**Mg3Sb2 (C2/m): share of Sb replaced by As required for a given mean nearest-neighbour distance**

The aim was to find the share of Sb replaced by As at which the mean nearest-neighbour distance of Mg3Sb2 (C2/m) reached 2.742 Å, within 0.010 Å. This was determined by calculations with LDA in GPAW 26.7.0. Calculations could be carried out only at 0, 25, 50, 75 and 100 %.

A first calculation at 50 % yielded 2.685 Å. The value lay below the target. Since a single run gave no direction, a second was made at 25 %, giving 2.747 Å. This met the tolerance, and the search stopped after two runs. Interpolated between the runs, 2.742 Å itself would have been obtained at about 27.0 %.